At which pressure does the lattice parameter b of HfTi2Pb3O9 (Cmmm) come to 16.658 Å, within 0.010 Å? Calculations with PBEsol, run in VASP, are used to answer this. No settings other than 0, 2, 4 and 8 GPa are available for runs.

The search begins at 0 GPa, which gives 16.889 Å. The value so far is too high. Since pressure usually shortens the lattice parameters, 4 GPa was run next. It gave 16.764 Å.

A linear estimate from the last two runs puts the target near 7.4 GPa. The closest setting available is 8 GPa, which gives 16.652 Å. The target of 16.658 Å is met within the tolerance. The search is complete after three runs.